**Pressure as a route to a target band gap in SnSiO4 (C2)**

Which pressure gives SnSiO4 (C2) a band gap of 2.717 eV, within 0.008 eV, is determined here by calculations with PBEsol+D3(BJ) in GPAW. Before these calculations, the structures were relaxed with another method, PBE. Runs could be performed at 0, 1.5, 3 and 4.5 GPa and at no other settings.

Starting at 0 GPa, the value obtained is 2.885 eV. With the first run placed at the extreme end of the range and its result too high, the search could only move in one direction. 1.5 GPa was therefore tried next, giving 2.880 eV. Going further in the same direction, a run at 4.5 GPa gives 2.718 eV. Since this is within the tolerance of the target value, the search was complete after three runs.